The task: find the biaxial strain in the (0001) plane at which Zn2CdSeS2 (P3m1) has a volume per atom of 22.267 Å³, within 0.070 Å³. We calculate with MACE-MPA-0+D3(BJ) in MACE 0.3.16. Runs are available at -2.4, -1.2, 0, +1.2 and +2.4 % and at no other setting, so the answer must be one of these.

We start with +1.2 % and obtain 22.580 Å³. The value so far is too high. Since stretching a crystal usually gives it more volume, we move to 0 %, which gives 22.235 Å³. That value lies close enough to the target, 22.267 Å³, and we stop after two runs.